### Solving for the biaxial strain in the (100) plane at which Ba3Al2Si2 (Immm) reaches a target strain normal to the plane

The question is at which biaxial strain in the (100) plane the strain normal to the plane of Ba3Al2Si2 (Immm) reaches 1.1 %. A tolerance of 0.1 % is allowed. Calculations with r2SCAN in GPAW 26.7.0 answer it. Only the following settings can be computed: -3, -1.5, +1.5 and +3 %.

The first run is at −1.5 %. It gives 0.5 %.

The value so far is too low. We know that a crystal that is stretched in a plane usually gets thinner across it. The next setting is therefore −3 %. It gives 1.2 %. That lies within the tolerance. The search took two runs.